This entry records a search among 17 crystals that contain manganese for a shear modulus of 26.60 GPa, within 3.00 GPa. I run MACE-MPA-0 in MACE for one candidate at a time.

Earlier calculations give the following volume per atom for the candidates:

```
candidate   structure  volume per atom (Å³)
Mn3Al2Re         Amm2                12.584
MnCoPd2          Pmmm                14.268
Mn3Fe5           Cmm2                11.194
MnFe4Pd2Pt       Pmmm                13.689
Mn2NiAg        P4/mmm                14.575
SrMnIn2        I4/mmm                26.751
Mn2CdFe4Ge       R-3m                12.840
MnNi2Pt          Cmmm                12.984
MnFeCo5Pt        Pmmm                12.100
Ti2VMn2Zn3       Amm2                14.324
MnReSb8            P1                26.712
MnFeC2O6          R-3                10.621
MnBC            P-6m2                 8.097
Ta2VMn           P2/m                15.341
Mn2Fe3Ni7        Pmmm                11.475
Mg6MnO8         Fm-3m                10.258
MnFeNi5Pt        Pmmm                12.019
```

The choice is guided by earlier results for crystals that contain manganese, where a larger volume per atom has mostly come with a lower shear modulus.

I start with MnFe4Pd2Pt, which gives 69.34 GPa. That is too high, so I take a crystal with a larger volume per atom: SrMnIn2, with 26.751 Å³. It gives 17.01 GPa. The result is too low. Next is MnReSb8, whose volume per atom is smaller at 26.712 Å³, and it gives 27.58 GPa. That matches the target of 26.60 GPa, so the search ends here after three runs.